**Search over share of P replaced by As for a target effective hole mass of AlGa2P3 (Cc)**

Calculations with r2SCAN in VASP 6.6.1 are used to find the share of P replaced by As at which the effective hole mass of AlGa2P3 (Cc) comes to 0.225 mₑ, within 0.005 mₑ. Runs are possible at 16.7, 50, 83.3 and 100 % and at no other settings.

A first run was made at 100 %, giving 0.209 mₑ.

The first run used an extreme setting and gave too low a value. The search can therefore proceed in one direction only, and 83.3 % is selected next. The result is 0.235 mₑ.

The target of 0.225 mₑ lies between the results for 83.3 % and 100 %, which are neighbouring settings, but neither result is within the tolerance. The closest result, 0.235 mₑ, is obtained with 83.3 %. A straight line between the two results reaches the target at about 90 %.